I wanted one of 13 crystals that contain iron with a density of states near the Fermi level of 0.472 states/eV per atom, within 0.030 states/eV per atom. The candidates were calculated one by one with revPBE in SIESTA.

These are the mean nearest-neighbour distance values from earlier calculations, one per candidate:

| candidate | structure | mean nearest-neighbour distance (Å) |
|---|---|---|
| FeRuSi4 | R-3m | 2.3557 |
| FeNi | CsCl type | 2.4999 |
| FeNi3 | C2/m | 2.5167 |
| FeNiW4B4 | C2/m | 2.1041 |
| VFeO3 | R32 | 1.9642 |
| BiFeO3 | cubic perovskite | 2.1190 |
| FeNi | P4/mmm | 2.5455 |
| FeNi3 | Cu3Au type | 2.5243 |
| FeNiO3 | R32 | 1.9436 |
| FePd3 | Cu3Au type | 2.7664 |
| FeNi | R-3m | 2.5477 |
| FeNiMo4B4 | C2/m | 2.0935 |
| FePt3 | Cu3Au type | 2.7811 |

Among crystals that contain iron, the earlier data show mean nearest-neighbour distance and density of states near the Fermi level mostly rising together: a larger mean nearest-neighbour distance usually means a higher density of states near the Fermi level. The choice of candidates follows that. I started with FeNi3 (Cu3Au type), which gives 0.732 states/eV per atom. Since the result is above the target, I picked a crystal with a smaller mean nearest-neighbour distance, FeRuSi4 with 2.3557 Å, and got 0.571 states/eV per atom. That's too high, so next is a crystal with a smaller mean nearest-neighbour distance: BiFeO3, at 2.1190 Å. It gives 0.473 states/eV per atom. It's within the tolerance, so this is the one. Total: three runs.